Which of 14 crystals that contain zirconium has a longitudinal speed of sound of 7.374 km/s, within 0.080 km/s? We calculate the longitudinal speed of sound for one candidate at a time, with rigid-ion Morse in LAMMPS.

The table below shows the mean nearest-neighbour distance for each candidate, taken from earlier calculations.

```
candidate   structure  mean nearest-neighbour distance (Å)
Sr3Zr2SnO9     P4/mmm                                2.225
ZrO2           Pca2_1                                2.107
Zr3GeO8          C2/m                                1.983
ZrO2         I4_1/amd                                2.089
BaCaZr2O6        Cmcm                                2.196
BaSrZrSnO6       P4mm                                2.225
ZrGeO4        P-42_1m                                1.940
Ba3ZrSn2O9      P-3m1                                2.237
MgZrTiO5       Cmc2_1                                1.954
Ca2ZrTiO6      P4/mmm                                2.114
Mg4ZrTiO8        C2/m                                1.994
ZrGeO4       I4_1/amd                                1.768
ZrO2           P2_1/c                                2.110
Zr3GeO8          Pmmm                                2.008
```

Earlier results for crystals that contain zirconium show that those with a larger mean nearest-neighbour distance mostly have a lower longitudinal speed of sound. We use this to guide the choice.

The first candidate is Mg4ZrTiO8. Its longitudinal speed of sound comes out as 7.837 km/s.

Too high. ZrO2 (Pca2_1) has a larger mean nearest-neighbour distance, 2.107 Å. Its result is 9.040 km/s.

The rule of thumb fails for ZrO2 (Pca2_1). Its value moves the wrong way. The mean nearest-neighbour distance explains only part of the trend. The search continues. We need a lower value, so we move to a larger mean nearest-neighbour distance. Ba3ZrSn2O9 has 2.237 Å and gives 6.478 km/s.

The linear estimate gives a mean nearest-neighbour distance of about 2.192 Å. Of the crystals left, BaCaZr2O6 lies nearest, at 2.196 Å. We get 7.298 km/s.

This crystal fits the target of 7.374 km/s. We end the search here.